Among 12 films with (010) faces, we look for one with a band gap of 3.331 eV, to within 0.100 eV. Candidates are calculated one after another with PBE in VASP 6.6.1.

Previous calculations provide the mean nearest-neighbour distance of all candidates. They are collected in the following table.

| candidate | crystal structure | film | mean nearest-neighbour distance (Å) |
|---|---|---|---|
| HfTiSi2(010) | Pmc2_1 | 15.4 Å | 2.5222 |
| AlGaInAs3(010) | Cm | 4.2 Å | 2.4628 |
| NbW2Mo3(010) | Cmm2 | 4.5 Å | 2.5694 |
| AlBN2(010) | Cm | 6.7 Å | 1.5534 |
| TiW(010) | Cmmm | 11.4 Å | 2.7042 |
| Ti2NiPtSi2(010) | Pmc2_1 | 14.5 Å | 2.4317 |
| LaLuO3(010) | P2_1/m | 7.5 Å | 2.1796 |
| TaGaO4(010) | Pmc2_1 | 5.0 Å | 1.9603 |
| AlB2N3(010) | Cm | 7.9 Å | 1.5313 |
| Mg3Zn3Se5S(010) | Cm | 18.5 Å | 2.4603 |
| Al5SbAs3P(010) | Imm2 | 6.1 Å | 2.4645 |
| ZnCd3Te2Se2(010) | Cm | 8.9 Å | 2.6055 |

Among films with (010) faces, a larger mean nearest-neighbour distance has mostly gone with a smaller band gap in earlier results. The search uses this as a guide.

First candidate: LaLuO3(010), with 2.933 eV.

The last result is too low, so the next candidate has a smaller mean nearest-neighbour distance: TaGaO4(010), with 1.9603 Å. It gives 3.326 eV.

The result is within the tolerance, so this is the crystal that was looked for.